## Pressure as a means of adjusting the lattice parameter b of AlB3N4 (Imm2)

The question was at which pressure the lattice parameter b of AlB3N4 (Imm2) comes to 13.0387 Å, within 0.0300 Å. We answered it with PBE+D3(BJ) calculations in VASP 6.6.1. Only the settings 0, 0.5, 1 and 2 GPa can be computed.

A first calculation at 0 GPa yielded 13.2520 Å. So far the result is too high. It is known that pressure usually shortens the lattice parameters. The search therefore moves to 1 GPa. There the value is 12.8671 Å. Drawing a straight line through the last two results gives about 0.55 GPa for the target. The closest setting available, 0.5 GPa, gave 13.0434 Å. The run at 0.5 GPa gave 13.0434 Å, which meets the target of 13.0387 Å. The search took three runs.